The aim here is to find the biaxial strain in the (001) plane at which the mean nearest-neighbour distance of PtRu3 (Imm2) equals 2.6691 Å to within 0.0020 Å. The calculations use PBEsol as implemented in VASP 6.6.1. Calculations are available only at 0, +0.75, +1.5 and +2.25 %.

The first run, at +0.75 %, gives 2.6559 Å. So far the value is too low. It is known that stretching a crystal usually moves its atoms apart. The next run accordingly used +2.25 % and obtained 2.6815 Å. A linear estimate from the last two runs places the target near +1.52 %. The closest setting that can be used is +1.5 %, and it yields 2.6698 Å. This lies within the tolerance, and the search ends after three runs.